We want to find the biaxial strain in the (001) plane at which BaTiO3 (cubic perovskite) has a strain normal to the plane of 1.15 %, with a tolerance of 0.10 %. To do this, we run PBE calculations in GPAW at several settings. Runs were not possible at arbitrary settings. We could use -1.6, -0.8, +0.8 and +1.6 % and no others.

A first run at −0.8 % returns 0.60 %. The result so far is too low. Since a crystal that is stretched in a plane usually gets thinner across it, the next setting should lie on the side that corrects this, so we ran −1.6 %, which gave 1.22 %. That is close enough to the target of 1.15 %, and no further runs were needed. In total the search took two runs.